Our task is to find the strain along [11-20] under uniaxial stress that brings the transverse strain of Al3GaO6 (R3) to −0.217 %, within 0.050 %. Each trial is a calculation with PET-OMAD-S, run in UPET. The available settings are limited to -2, -1, +1 and +2 %. Other settings cannot be computed.

The search begins at +2 %, and this run gives −0.480 %. Here the result is too low. Since a crystal that is stretched in one direction usually shrinks across it, we can tell where to look rather than guess. The next run uses +1 %, and it yields −0.247 %. This meets the target of −0.217 % within the tolerance. The search took two runs.